Search over share of Si replaced by Pb for a target density of Si3Sn (P3m1)

Target: a density of 7.0 g/cm³ (tolerance 0.2 g/cm³) for Si3Sn (P3m1), to be reached by adjusting the share of Si replaced by Pb. Method PET-OMAD-S, code UPET 0.3.1. Calculations are limited to 0, 33.3, 66.7 and 100 %.

At 0 %, the result is 3.6 g/cm³. Because the first run sat at the edge of the range and its value was too low, the search can only move in one direction. 33.3 % is next and yields 5.6 g/cm³. From the last two runs, a linear estimate gives roughly 57 %. The closest setting that can be used is 66.7 %. It yields 6.9 g/cm³. 66.7 % is the answer, with a result of 6.9 g/cm³.